# Picking a crystal by minimum optical phonon frequency among crystals that contain zinc

In this exercise, the minimum optical phonon frequency of 14 crystals that contain zinc is calculated one at a time with PET-OMAD-S in UPET until one comes within 4.00 cm⁻¹ of 142.39 cm⁻¹. The table below lists the bulk modulus of every candidate, taken from earlier calculations.

```
candidate	bulk modulus (GPa)
Zn3TeS2 (I-4m2)	64.7
Zn6Te2SeS3 (P3m1)	61.3
MgZn2S3 (P3m1)	67.8
ZnCO3 (R-3c)	126.8
Zn3HgTe2S2 (P3m1)	52.7
Zn2HgTe2Se (I-4m2)	49.9
Mg2Zn2Te3Se (R3m)	43.4
TiZnO3 (R-3)	183.5
SrZn5 (P6/mmm)	63.0
Zn2BeSe3 (I-4m2)	67.0
BaZnGaPt (R3m)	55.6
ZnHgS2 (R3m)	65.4
Mg2Zn2TeSe3 (Pm)	48.8
ZnSnSeC (I2_12_12_1)	82.8
```

Earlier results for crystals that contain zinc show that those with a higher bulk modulus mostly have a higher minimum optical phonon frequency, and this guides the choice.

1. The search begins with Zn3HgTe2S2, whose minimum optical phonon frequency is 19.68 cm⁻¹.
2. That is too low, so the next candidate should have a higher bulk modulus: ZnCO3, with 126.8 GPa. It gives 141.74 cm⁻¹.

That is within the tolerance, so this crystal is the answer, found after two runs.